For TiSiO4 (Cmmm), I look for the biaxial strain in the (010) plane at which the volume per atom comes to 9.209 Å³, within 0.020 Å³, using PET-MAD-S 1.6 in UPET 0.3.1. Keep in mind that the setup allows 0, +0.5, +1 and +1.5 % and nothing else.

The first result, at +0.5 %, is 9.156 Å³. The value so far is too low. Since stretching a crystal usually gives it more volume, I move to +1.5 %, which gives 9.324 Å³. The linear estimate from the last two runs puts the target at about +0.82 %. At +1 %, the closest setting I can use, the value is 9.240 Å³. Although 9.209 Å³ falls between the results for the neighbouring settings +0.5 % and +1 %, neither of them comes within the tolerance, so the search ends without a match. Of the two, +1 % comes closest with 9.240 Å³, and interpolating linearly between them puts the target near +0.82 %.